Setting the mean nearest-neighbour distance of Si2GeN4 (P2_1/m) by variation of biaxial strain in the (100) plane

Calculations with PET-OMat-S, performed in UPET 0.3.1, were used to establish at which biaxial strain in the (100) plane the mean nearest-neighbour distance of Si2GeN4 (P2_1/m) came to 1.7483 Å within a tolerance of 0.0020 Å. The calculations were restricted to -2.4, -1.2, 0, +1.2 and +2.4 %, and no other settings were available.

At 0 %, the initial calculation yielded 1.7569 Å. The current value was too high, and because stretching a crystal usually moves its atoms apart, the search turned to the side this implied. At -2.4 % the result was 1.7406 Å. From a linear estimate based on the last two runs, the target was expected at about -1.3 %. The next run, at -1.2 %, gave 1.7487 Å. As this was within the tolerance, the search stopped at that point.